# A set volume per atom sought among crystals that contain sulfur

Calculations with HSE06 in the unnamed plane-wave code were run on 8 crystals that contain sulfur, one at a time, to find one whose volume per atom reached 35.8 Å³ within 0.5 Å³. Candidates, with their mean atomic mass already known:

```
candidate     structure  mean atomic mass (u)
ZnS         zinc blende                    49
K2S        antifluorite                    37
PbS         zinc blende                   120
SnS2          CdI2 type                    61
PbS             WC type                   120
MgS         zinc blende                    28
ZrS2          CdI2 type                    52
CdS         zinc blende                    72
```

Earlier results for crystals that contain sulfur showed that those with a higher mean atomic mass mostly had a larger volume per atom. This guided the choice of candidates.

A first calculation on ZnS gave a volume per atom of 20.0 Å³.

Too low, so a crystal with a higher mean atomic mass was taken next: PbS (zinc blende) (mean atomic mass 120 u). It gave 36.0 Å³.

The value fell within the tolerance, so the search ended with this crystal.